At which biaxial strain in the (001) plane does the minimum optical phonon frequency of CsCdF3 (cubic perovskite) reach 65 cm⁻¹, within 1 cm⁻¹? We answer this with SevenNet-0 calculations in SevenNet 0.13.0. Runs can be performed at -2, -1, 0, +1 and +2 %, but not at any intermediate setting.

A first run at -1 % gives 72 cm⁻¹. Too high so far. To see which way to move, we add a run at -2 %, giving 74 cm⁻¹. The last two runs suggest, on a straight line, a setting of about +2.5 %. We use +2 % and get 65 cm⁻¹. This is within the tolerance, so the search ends here after three runs.

Here is the full list of runs, in the same order as they were made.

```
strain (%)  min. optical phonon at Γ (cm⁻¹)
-1                                       72
-2                                       74
2                                        65
```